### C-axis phonon-limited resistivity at 300 K of MoC (WC type) as a function of pressure

At which pressure does the c-axis phonon-limited resistivity at 300 K of MoC (WC type) reach 6.80 μΩ cm, within 0.08 μΩ cm? Calculations with PBEsol in the unnamed code answer this. The data set covers 0, 5, 10, 15 and 20 GPa and no other settings.

The search begins at 15 GPa, with a result of 7.23 μΩ cm. Too high. A single run gives no direction, so we try 20 GPa. The result is 6.84 μΩ cm. This is close enough to 6.80 μΩ cm. The search is complete.